To find a crystal among 10 crystals that contain iron with a net spin moment per atom of 0.6 μB to within 0.1 μB, sequential LDA calculations were carried out in Quantum ESPRESSO. The calculations were carried out on structures relaxed with PBE. Prior calculations supplied the density of states near the Fermi level for the candidates, which is tabulated as follows.

| candidate | DOS within 0.2 eV of the Fermi level (states/eV per atom) |
|---|---|
| AlFePN (P3m1) | 0.807 |
| FePd (R-3m) | 0.940 |
| Fe3Ni2 (P4/mmm) | 1.453 |
| YFeO3 (R3c) | 0.644 |
| Fe2Pd (P-3m1) | 1.241 |
| FeNi (R-3m) | 0.927 |
| FeNiIr2 (P4/mmm) | 1.312 |
| FePt3B2 (Fmm2) | 0.756 |
| Fe3Co3AsP2 (Pm) | 0.795 |
| Fe5Pt2Ru (Cmmm) | 1.457 |

Earlier results for crystals that contain iron showed that those with a higher density of states near the Fermi level mostly had a larger net spin moment per atom. This trend guided the choice of candidates. We began with FeNiIr2, which gave 0.8 μB. To lower the result, we selected Fe2Pd, whose density of states near the Fermi level of 1.241 states/eV per atom was lower, and obtained 2.0 μB. With Fe2Pd, the result moved in the wrong direction, which indicated that the density of states near the Fermi level was not all that counted. Further candidates were calculated. Since the value exceeded the target, the next candidate was chosen with a lower density of states near the Fermi level. The calculation for FePt3B2 (0.756 states/eV per atom) yielded 0.4 μB. Drawing a straight line through the last two results gave an estimated density of states near the Fermi level of about 0.817 states/eV per atom. The closest remaining candidate was AlFePN, with 0.807 states/eV per atom, which gave 0.9 μB. A straight line through the last two results placed the target at a density of states near the Fermi level of about 0.776 states/eV per atom. Of the remaining candidates, Fe3Co3AsP2 came closest, with 0.795 states/eV per atom, and gave 0.7 μB. The calculation for Fe3Co3AsP2 gave 0.7 μB, which met the target of 0.6 μB. In total, five runs were needed.